Using PET-OMat-S in UPET, we search for the biaxial strain in the (0001) plane that gives Cr6GaSi (R-3m) a volume per atom of 11.874 Å³, within 0.030 Å³. At settings other than -3, -2, -1 and 0 %, no runs could be done.

A first run at 0 % results in 12.502 Å³. Up to this point the value was too high. It is known that stretching a crystal usually gives it more volume, so the search moved to -1 % and obtained 12.308 Å³. A linear estimate from the last two runs puts the target at about -3.2 %, so the next run is at -3 %, the nearest setting available. It gives 11.859 Å³. The difference from the target is within the tolerance, and the search was complete after three runs.